A target formation energy among crystals that contain indium

Among 12 crystals that contain indium, we seek one with a formation energy of -0.1932 eV/atom, allowing a deviation of 0.0200 eV/atom. Each candidate is calculated separately with PET-OMAD-S+D3(BJ), using UPET. For each candidate, the volume per atom is already available from earlier calculations and is collected in the table that follows.

| candidate | structure | volume per atom (Å³) |
|---|---|---|
| AlIn3Sb3As | R3m | 30.36 |
| GaInSb2 | P3m1 | 30.38 |
| Ga4InSb5 | R3m | 28.63 |
| GaInB2N4 | P-42m | 9.03 |
| Al3InSb2As2 | Fmm2 | 26.26 |
| Ga4InSb3As2 | I-4m2 | 26.29 |
| Ga4InAs5 | I-4m2 | 23.03 |
| Al5InP6 | Cm | 20.66 |
| Al2In5SbAs6 | Imm2 | 26.56 |
| AlIn2B3N6 | P-6 | 12.30 |
| AlGaIn2As4 | R3m | 24.72 |
| AlGaInSb3 | Imm2 | 29.59 |

In earlier results for crystals that contain indium, a higher formation energy mostly appears together with a larger volume per atom, and the search used this relation to decide which candidates to calculate. Calculating Ga4InAs5 first yields a formation energy of -0.2277 eV/atom. That result is too low, so the next candidate is a crystal with a larger volume per atom: AlGaIn2As4, whose volume per atom is 24.72 Å³. It gives -0.1932 eV/atom. That result matches the target of -0.1932 eV/atom, so this crystal is the one that was sought.